Question: at what strain along [11-20] under uniaxial stress does the transverse strain of KBe2BO3F2 (R32) reach -0.472 %, within 0.050 %? I answered this with PET-OMat-S calculations in UPET. Only -1.6, -0.8, +0.8 and +1.6 % can be run, and nothing in between.

A first run at -0.8 % yields 0.251 %.
The value so far is too high. Since a crystal that is stretched in one direction usually shrinks across it, the next setting to try is +1.6 %, which gives -0.468 %.
That is close enough to -0.472 % to be within the tolerance, so no further runs are needed.